## A screen of point defects in crystals that contain carbon by change in volume per atom

Which of 9 point defects in crystals that contain carbon has a change in volume per atom of −0.549 %, within 0.100 %? The change in volume per atom is calculated for one candidate at a time. The calculations use PBE in the unnamed plane-wave code.

Each candidate's distance to the site's neighbours comes from an earlier calculation. The table gathers these values.

```
candidate  crystal structure                      defect  mean distance to neighbours (Å)
Si5C                    C2/m                       10% B                           1.7398
Hf5C2N3                 R-3m   O-doped, cell of 30 atoms                           2.3859
Cu3HgC                  R-3m  In-doped, cell of 35 atoms                           2.8474
VSi3C4                  P3m1   B-doped, cell of 32 atoms                           1.9373
MgNi3C                 Pm-3m   N-doped, cell of 35 atoms                           1.9121
Si4GeC3                P-43m   B-doped, cell of 64 atoms                           1.8654
Hf3CN2                  C2/c   F-doped, cell of 36 atoms                           2.4685
Ge2Sn3C                 P3m1  Al-doped, cell of 24 atoms                           2.4572
HfNb3C2N2              P-6m2   B-doped, cell of 32 atoms                           2.2759
```

Earlier results cover point defects in crystals that contain carbon. In them, the change in volume per atom is mostly larger where the distance to the site's neighbours is larger. This helps decide which candidate to try.

First comes B-doped HfNb3C2N2. Its result is 0.969 %.

The value is too high. The next crystal, N-doped MgNi3C, has a smaller distance to the site's neighbours: 1.9121 Å. It gives −0.012 %.

Too high. The next candidate needs a smaller distance to the site's neighbours. That is B-doped Si4GeC3, at 1.8654 Å. Its result is −1.205 %.

The search ends here without a match. The results so far and the guiding rule place the wanted distance to the site's neighbours between 1.8654 Å and 1.9121 Å. No untried candidate falls in that range. The closest result came from N-doped MgNi3C, with −0.012 %.